## Finding the thickness of a film with (10-10) faces that gives LiMg2 (R32) a set mean nearest-neighbour distance

Which thickness of a film with (10-10) faces gives LiMg2 (R32) a mean nearest-neighbour distance of 3.0486 Å, within 0.0009 Å? Runs with PBE in VASP settle it. Runs can be done only at 4.7, 6.3, 7.9 and 9.5 Å.

The first run, at 6.3 Å, gives 3.0357 Å. That is too low, and one run does not show which way to go, so a second run follows at 4.7 Å: 2.9474 Å.

Since the step went the wrong way, 7.9 Å on the other side is next. It gives 3.0490 Å. That meets the target 3.0486 Å within the tolerance. Search complete after three runs.